# Choosing one of the films that contain gallium by its work function

The question here was which of the 13 films that contain gallium reaches a work function of 4.7 eV to within 0.1 eV. I used PBEsol in GPAW 26.7.0 and calculated the candidates one after the other.

For each candidate, the mean nearest-neighbour distance is known from earlier calculations, as shown in the following table.

| candidate | crystal structure | film | mean nearest-neighbour distance (Å) |
|---|---|---|---|
| Ta4GaSe8(001) | F-43m | 5.2 Å | 2.5186 |
| Zr3Ga2(100) | P4/mbm | 3.6 Å | 2.7794 |
| CaGa(100) | Cmcm | 3.9 Å | 2.7578 |
| AlGa(100) | C2/m | 4.7 Å | 2.8611 |
| GaSb(100) | I-4m2 | 13.6 Å | 2.7934 |
| Ta2GaC(10-10) | P6_3/mmc | 13.4 Å | 2.2986 |
| ZnAl3Ga(001) | – | 12 Å, Zn at the surface | 2.6899 |
| Ga3InC3(11-20) | P-6m2 | 6.9 Å | 2.0009 |
| TaGa3(100) | I4/mmm | 7.6 Å | 2.6686 |
| GaRu2Bi(001) | P2_1 | 15.2 Å | 2.5712 |
| GaBi(110) | zinc blende | 13.4 Å | 2.7304 |
| SrAlGa(11-20) | P-6m2 | 10.9 Å | 2.8293 |
| SrAl2Ga2(010) | Imm2 | 4.5 Å | 2.7665 |

My choice was guided by a trend in earlier results for films that contain gallium: those with a larger mean nearest-neighbour distance mostly have a smaller work function.

The first candidate I calculated was AlGa(100), and its work function came out as 4.3 eV.

To bring the result up, I went to ZnAl3Ga(001), which has a smaller mean nearest-neighbour distance (2.6899 Å). Its result was 4.4 eV.

This was too low, so I chose a crystal with a smaller mean nearest-neighbour distance next: GaRu2Bi(001), whose mean nearest-neighbour distance is 2.5712 Å. It gave 4.3 eV.

Against my expectation, GaRu2Bi(001) moved the result away from the target. So other things besides the mean nearest-neighbour distance must play a role, and I carried on. To bring the result up, I went to Ta4GaSe8(001), which has a smaller mean nearest-neighbour distance (2.5186 Å). Its result was 4.7 eV.

That meets the target of 4.7 eV within the tolerance, so this is the crystal I wanted, found after four runs.